## Locating a prescribed Young's modulus among crystals of space group Cm

Which of 13 crystals of space group Cm has a Young's modulus of 114 GPa, to within 5 GPa? To answer this, candidates are calculated one after another with SevenNet-0, using SevenNet 0.13.0.

Earlier calculations give the following values of the volume per atom for the candidates.

```
candidate,volume per atom (Å³)
CoNi4Pt3Si8,13.4
Si6GeC3,14.2
WMo7N8,10.3
TaNb2Al7Cu2,15.5
CoNiRu,12.0
Si7Ge3,21.3
CdRh2Ge2Pb,18.7
Sc2TaNbAgAu,19.6
Ni3Sn2Bi2,19.8
NaMn2HO5,11.6
Ga4InSb2P3,25.0
Cd7HgS8,26.4
In4Ni5Cu2Ag2Pd3,15.1
```

Among crystals of space group Cm, earlier results indicate that a larger volume per atom mostly goes with a lower Young's modulus. The selection of candidates is guided accordingly.

The first candidate is Sc2TaNbAgAu, whose Young's modulus comes out as 83 GPa.

Since the value falls short of the target, the next candidate was chosen with a smaller volume per atom. This is CdRh2Ge2Pb, at 18.7 Å³, and the result was 40 GPa.

For CdRh2Ge2Pb, the rule of thumb did not hold: the result moved away from the target. Evidently more than the volume per atom is involved, and the search proceeds. As the value is too low, the search moved to a smaller volume per atom, taking Si6GeC3 (14.2 Å³). The outcome was 118 GPa.

This crystal is therefore the one sought, and the search is concluded after three runs.